We search 10 crystals with the zinc-blende structure for a crystal with a transverse speed of sound of 2.843 km/s, accepting deviations up to 0.100 km/s. Each candidate is calculated separately with PW91 in VASP 6.6.1. Earlier calculations provide the volume per atom for every candidate, and these values are collected in the table below.

| candidate | volume per atom (Å³) |
|---|---|
| SiGe | 22.120 |
| BAs | 13.988 |
| HgS | 27.070 |
| CdS | 26.060 |
| InAs | 29.594 |
| GaAs | 23.730 |
| CuI | 28.059 |
| AlN | 10.645 |
| CuCl | 19.904 |
| AlAs | 23.521 |

Since earlier results for crystals with the zinc-blende structure show a lower transverse speed of sound mostly accompanying a larger volume per atom, this relation serves as a guide in the search. The search starts with AlN, whose transverse speed of sound is calculated to be 6.170 km/s. Because the last result is too high, we move to AlAs, whose volume per atom of 23.521 Å³ is larger. The calculation yields 3.337 km/s. The straight line through the last two results hits the target near 25.766 Å³ in volume per atom. Of the crystals left, CdS is nearest, with 26.060 Å³. It comes out at 1.938 km/s. From the last two results on a straight line, the target lies at about 24.418 Å³ in volume per atom. The run on GaAs (23.730 Å³) gives 2.836 km/s. After four runs, GaAs is found to meet the target of 2.843 km/s, with a value of 2.836 km/s.